# Screening crystals that contain gallium by minimum direct gap

Among 10 crystals that contain gallium, we want the one that reaches a minimum direct gap of 1.97 eV, within 0.10 eV. We compute the minimum direct gap with PW91 in VASP, one crystal after another. The table below collects the formation energy of each candidate, as earlier calculations give it.

```json
[
  {"candidate": "Ga2InAsP2", "structure": "P3m1", "formation energy (eV/atom)": -0.321},
  {"candidate": "MgGa2O4", "structure": "spinel", "formation energy (eV/atom)": -2.214},
  {"candidate": "ScAlGa2N4", "structure": "Pm", "formation energy (eV/atom)": -0.991},
  {"candidate": "Cs2Ga2SO3", "structure": "R-3m", "formation energy (eV/atom)": -1.569},
  {"candidate": "Li3GaPbTe4", "structure": "P-43m", "formation energy (eV/atom)": -0.531},
  {"candidate": "Sc2GaInO6", "structure": "R3", "formation energy (eV/atom)": -2.653},
  {"candidate": "YAlGa2N4", "structure": "Pm", "formation energy (eV/atom)": -0.886},
  {"candidate": "AlGa2P2N", "structure": "Imm2", "formation energy (eV/atom)": -0.454},
  {"candidate": "Sc2AlGaO6", "structure": "P-6m2", "formation energy (eV/atom)": -3.069},
  {"candidate": "SrLi3GaTe4", "structure": "P-43m", "formation energy (eV/atom)": -0.756}
]
```

Here the formation energy helps us. For crystals that contain gallium, earlier results show that a higher formation energy mostly means a smaller minimum direct gap, so we pick candidates accordingly.

1. First up is AlGa2P2N. It comes out at 0.38 eV.
2. That lands too low. We choose Cs2Ga2SO3, which has a lower formation energy of −1.569 eV/atom, and get 1.92 eV.

That is the one we want, so we stop the search after two runs.